**Biaxial strain in the (11-20) plane needed for a chosen mean nearest-neighbour distance in Mg2ZnCdO4 (P3m1)**

For Mg2ZnCdO4 (P3m1), we look for the biaxial strain in the (11-20) plane that brings the mean nearest-neighbour distance to 2.033 Å, to within 0.002 Å, using PBE calculations in VASP 6.6.1. Runs can be done only at 0, +1.2, +2.4 and +3.6 %, and at no other settings.

The first run, at 0 %, gives 2.015 Å.

The current value is too low. It is known that stretching a crystal usually moves its atoms apart, so +1.2 % is the sensible next setting. It gives 2.024 Å.

Using a straight line through the two latest runs, the estimate is about +2.4 %. The nearest setting available is +2.4 %. Result: 2.034 Å.

That is within tolerance of the target, so the search stops here after three runs.

Below is a summary of all runs, in the same order in which they were carried out.

\begin{tabular}{lr}
\hline
strain (\%) & mean nearest-neighbour distance (Å) \\
\hline
0 & 2.015 \\
1.2 & 2.024 \\
2.4 & 2.034 \\
\hline
\end{tabular}